The aim is to find the biaxial strain in the (100) plane at which the strain normal to the plane of MnFeNi2 (Pmmm) reaches 1.88 %, within 0.20 %. Calculations with PBE in VASP are used to answer this. Only the settings -2, -1, +1 and +2 % were available for the runs.

The first run, at +2 %, gives −1.36 %. At this point the result is too low. It is known that a crystal that is stretched in a plane usually gets thinner across it. This points the search toward −1 %, where the value is 0.80 %. From the last two runs, a linear estimate puts the target at about −2.5 %. The closest setting available is −2 %, and there the result is 1.77 %. That value is close enough to the target of 1.88 %, and no further runs are needed.